The task: find, among 10 crystals that contain sulfur, one with a density of 5.5 g/cm³, to within 0.1 g/cm³. Each candidate is calculated separately with PBE in the unnamed plane-wave code.

We already have the mean atomic mass for all candidates. They are listed here.

| candidate | structure | mean atomic mass (u) |
|---|---|---|
| TeS2 | Pn-3m | 64 |
| Na3SF | P4/mbm | 24 |
| BeTeS4 | P4/mmm | 44 |
| LaAgS2 | Pmmn | 78 |
| CsPtS | P4/mmm | 120 |
| Cd3S5 | P-3m1 | 62 |
| SnPb3S4 | Cmmm | 109 |
| BiSbTe2S | P4/mmm | 124 |
| GaAg3S2 | P6/mmm | 76 |
| La2AgS4 | F-43m | 73 |

In crystals that contain sulfur, mean atomic mass and density mostly rise together: a higher mean atomic mass goes with a higher density. Earlier results show this, and we use it here.

For TeS2, the first candidate, the density is 3.3 g/cm³.

This is too low. So the next crystal should have a higher mean atomic mass. We take SnPb3S4, with mean atomic mass 109 u. It gives 6.8 g/cm³.

The result is above the target. Next: a crystal with a lower mean atomic mass, namely LaAgS2 (78 u). Result: 5.5 g/cm³.

This is the crystal we wanted. It took three runs.